r2SCAN calculations in the unnamed plane-wave code are run on 12 crystals that contain gold, one at a time, until one shows a volume per atom of 16.7 Å³ within 0.3 Å³.

The mean atomic mass of each candidate is known in advance and given below.

| candidate | structure | mean atomic mass (u) |
|---|---|---|
| AgAu | Pmma | 152.4 |
| AlAu | P4/nmm | 112.0 |
| AuPd | P4/mmm | 151.7 |
| AuRh | P4/nmm | 149.9 |
| Au3Pt | Cu3Au type | 196.5 |
| InAu | NiAs type | 155.9 |
| AgAu2 | I4/mmm | 167.3 |
| BaAu5 | P6/mmm | 187.0 |
| CuAuPd4Sn2 | Pmmm | 115.5 |
| InAu | P4/nmm | 155.9 |
| TaAu | P4/mmm | 189.0 |
| InAu2Sn | P-3m1 | 156.9 |

Earlier results for crystals that contain gold show that those with a higher mean atomic mass mostly have a larger volume per atom. This guides the choice.

TaAu is calculated first and gives 17.3 Å³. The result lies above the target. A crystal with a lower mean atomic mass comes next, BaAu5 (187.0 u), and gives 23.3 Å³. The rule of thumb fails for BaAu5, whose result is further from the target. Since the mean atomic mass does not tell the whole story, the search continues. Since the value exceeds the target, we pick AlAu, with a lower mean atomic mass of 112.0 u. Its result is 16.8 Å³. With this result, the crystal fits the target of 16.7 Å³, and no further candidates are needed. The search took three runs.